### Finding the biaxial strain in the (001) plane that sets the band gap of Cd2As3I (C2/c)

We look for the biaxial strain in the (001) plane at which Cd2As3I (C2/c) has a band gap of 0.95 eV. A deviation of up to 0.01 eV is accepted. Each run is an r2SCAN+D3(BJ)-ATM calculation with the unnamed plane-wave code. We did not relax the structures again here. They had already been relaxed with PBEsol. The list of possible settings is fixed: 0, +1.5, +3 and +4.5 %. Runs at other settings are not possible.

The first run, at 0 %, gives 1.15 eV.

Run one sat at the edge of the available settings. The value it gave was too high. So the search can only move one way from here. Next up is +3 %, which gives 0.95 eV.

The result falls within the tolerance. The search is done, with two runs in total.